Calculations with PBE in CP2K were run to find the pressure that brings the mean nearest-neighbour distance of TaCrC2 (P-6m2) to 2.0305 Å, within 0.0030 Å. For this search, the permitted settings are 0, 5, 10 and 20 GPa and no others.

The search begins at 20 GPa, which gives 2.0081 Å. So far the value is too low. Since pressure usually brings the atoms closer together, the next setting lies on the side that corrects this, and 10 GPa gives 2.0320 Å. This lies within the tolerance, and the search ends here. Between the runs, interpolation gives about 10.63 GPa for exactly 2.0305 Å.